The goal is to find the pressure that brings the maximum zone-centre phonon frequency without LO shift of ThB12 (Fm-3m) to 984 cm⁻¹, with a tolerance of 4 cm⁻¹. Each run is a SevenNet-l3i5 calculation in SevenNet 0.13.0. In this exercise, calculations are limited to 0, 2.5, 5 and 10 GPa.

The first run, at 5 GPa, gives 943 cm⁻¹. We are below the target. To find out which direction helps, we run at 2.5 GPa as well, which gives 923 cm⁻¹. The linear estimate from the last two runs is about 10.1 GPa. Of the available settings, 10 GPa is nearest. It gives 982 cm⁻¹. This lies within the tolerance of the target, so no further runs are needed.